**Selecting from crystals that contain aluminium by band gap**

PBEsol calculations in Quantum ESPRESSO, one candidate at a time, are used to find which of 10 crystals that contain aluminium reaches a band gap of 1.328 eV within 0.100 eV. Already known for all candidates is the mean atomic mass, shown below.

| candidate | mean atomic mass (u) |
|---|---|
| CsAlSiO4 (C2) | 36.0 |
| AlIn2Sb2As (P3m1) | 95.8 |
| Al3Ga2As3P2 (Imm2) | 50.7 |
| AlPt (P2_13) | 111.0 |
| Y3Al5N8 (Cm) | 32.1 |
| ScAl6GaN8 (C2/m) | 24.3 |
| Na3AlSeC (Ima2) | 31.2 |
| AlGaHgTe4 (I-4) | 115.4 |
| Al3AsP2 (Cc) | 36.3 |
| Nb3Al (Pm-3n) | 76.4 |

The choice is guided by earlier results for crystals that contain aluminium: those with a higher mean atomic mass mostly have a smaller band gap. The first candidate, Nb3Al, gives 0.000 eV. The result falls short of the target. Next is Al3Ga2As3P2, with a lower mean atomic mass of 50.7 u, which yields 1.282 eV. The search stops here: this is the crystal sought.